# Finding the pressure that gives NiSi2 (fluorite) the wanted Young's modulus

Using UPET with PET-OMAD-S, I searched for the pressure at which the Young's modulus of NiSi2 (fluorite) comes to 134.79 GPa, within 2.00 GPa. For this check, the available settings are 0, 4, 8, 12 and 16 GPa, so the answer has to come from one of those.

First run at 4 GPa: 148.21 GPa.

Above target. To see which way to go, the next run is at 12 GPa, with 158.86 GPa.

That step went the wrong way. Trying 0 GPa on the other side gives 134.00 GPa.

That is within the tolerance, so the search stops here.

The table below lists every run so far, oldest first.

| pressure (GPa) | Young's modulus (GPa) |
|---|---|
| 4 | 148.21 |
| 12 | 158.86 |
| 0 | 134.00 |